## Search over share of Cd replaced by Mg for a target density in CdTe (wurtzite)

The aim here is to find the share of Cd replaced by Mg at which the density of CdTe (wurtzite) reaches 4.77 g/cm³ within 0.10 g/cm³, using PET-OMAD-S calculations in UPET 0.3.1. Runs are available at 0, 25, 50, 75 and 100 % and at no other settings, which means the setting in question can only be one of these.

At 75 %, the first value obtained is 4.30 g/cm³. Being too low, this value calls for a second run to settle the direction, made at 50 % and giving 4.81 g/cm³. That is close enough to 4.77 g/cm³ to fall within the tolerance, and no further runs were needed. Between the runs, a value of exactly 4.77 g/cm³ would correspond to about 52.0 %.